The minimum direct gap of Sn2Pb3O7 (I4/mmm) should reach 2.23 eV, within 0.03 eV. The pressure needed for this is found by optB88-vdW calculations in CP2K 2026.2. Calculations are available only at 0, 5, 10 and 15 GPa.

The run at 10 GPa comes first and gives 2.47 eV. Too high, and the direction is not yet known. A probe at 0 GPa gives 2.02 eV. Fitting a straight line to the last two runs puts the target near 4.7 GPa. At 5 GPa, the nearest available setting, the result is 2.25 eV. This is within tolerance of the target, 2.23 eV, and the search ends after three runs.